Among 11 crystals of three elements, a crystal is sought whose band gap is 4.26 eV, to within 0.10 eV. For this purpose the band gap is calculated candidate by candidate with PBE0@PBE using GPAW 26.7.0. Relaxation of the crystal structures had been carried out with PBE+D3(BJ) before the present calculations were made. The following table gives the mean atomic mass of the candidates, which is available before any calculation is made.

```
candidate	structure	mean atomic mass (u)
LiNO3	R3m	13.8
W3MoS8	P-6m2	75.3
AlOF	Pmmn	20.7
AlGaO3	R3m	28.9
AlInSe2	Cm	74.9
Mo2TeS3	Cm	69.3
Mo2SeS3	Pm	61.2
AuTeI	P2_1/c	150.5
MgSn3O4	Cm	55.6
Sn3Se2S4	C2/m	71.4
Re3S4Cl	P-1	90.3
```

For crystals of three elements, a higher mean atomic mass has mostly been found to go with a smaller band gap in earlier results, and the choice of the next candidate is guided accordingly.

1. As the first candidate, MgSn3O4 is taken. Its band gap comes out as 2.50 eV.
2. A crystal with a lower mean atomic mass is needed because the last value is too low. The choice falls on AlOF (mean atomic mass 20.7 u), which gives 8.12 eV.
3. A straight line through the last two results places the target at a mean atomic mass of about 44.7 u. Of the candidates left, AlGaO3 comes nearest, with 28.9 u, and it gives 4.33 eV.

The target of 4.26 eV is met within the tolerance, and the search among the crystals ends here.